### Screening crystals of two elements to match a target effective hole mass

Which of 8 crystals of two elements had an effective hole mass of 0.60 mₑ, within 0.03 mₑ? To find out, we calculated the effective hole mass of one candidate at a time, using AM05 in SIESTA. We did not relax the structures in this step. They had already been relaxed with PBEsol. The band gap of each candidate was already known from earlier calculations. We listed these values in the table below.

| candidate | structure | band gap (eV) |
|---|---|---|
| NaBr | rock salt | 4.4 |
| SiGe | R3m | 0.5 |
| SiS2 | I-42d | 2.9 |
| Si7Ge5 | Pmm2 | 0.4 |
| Si9Ge5 | R3m | 0.4 |
| SiC | R3m | 1.9 |
| BN | wurtzite | 5.1 |
| SnS2 | I-42d | 1.9 |

We used a trend seen in earlier results for crystals of two elements: those with a larger band gap mostly had a larger effective hole mass. This guided which candidate we picked.

1. As the first candidate we took NaBr. The result was 0.98 mₑ.
2. Too high. We moved to a crystal with a smaller band gap and chose SiS2, at 2.9 eV. Its result was 1.02 mₑ.
3. Against the rule of thumb, SiS2 took us further from the target. This showed that the band gap alone did not decide the result, and the search went on. We were above the target. Following the rule of thumb, we tried SiGe, whose band gap of 0.5 eV is smaller. The result was 0.18 mₑ.
4. This was too low, so next we chose a crystal with a larger band gap: SiC, whose band gap is 1.9 eV. It gave 0.62 mₑ.

This crystal met the target of 0.60 mₑ within the tolerance, so we stopped.